Tuning the strain normal to the plane of Cd2TeSe (R3m) by varying the biaxial strain in the (0001) plane

At which biaxial strain in the (0001) plane does the strain normal to the plane of Cd2TeSe (R3m) come to 2.09 %, within 0.20 %? We answered this with revPBE+D3(BJ) calculations in CP2K. Only -2, -1, +1 and +2 % are available as settings for the runs.

At +2 %, the result is −1.95 %.
The current result is too low. Because a crystal that is stretched in a plane usually gets thinner across it, the search moved to +1 %, which gave −0.99 %.
From a straight line through the last two results, the target lies at about −2.2 %. At −2 %, the closest setting, the value is 1.96 %.
The search stops here, since the result matches 2.09 % within the tolerance.